Using PET-MAD-S 1.6 in UPET 0.3.1, we look for the pressure at which Si4Ge4SnC (R3m) has a lattice parameter a of 3.84 Å, give or take 0.01 Å. Calculations are only available at the following settings: 0, 1, 2 and 4 GPa.

Our first run is at 1 GPa and gives 3.82 Å. With the value too low at this point, the physics helps: pressure usually shortens the lattice parameters. Following that, the next setting is 0 GPa, which gave 3.84 Å. That falls within the tolerance, which finishes the search after two runs.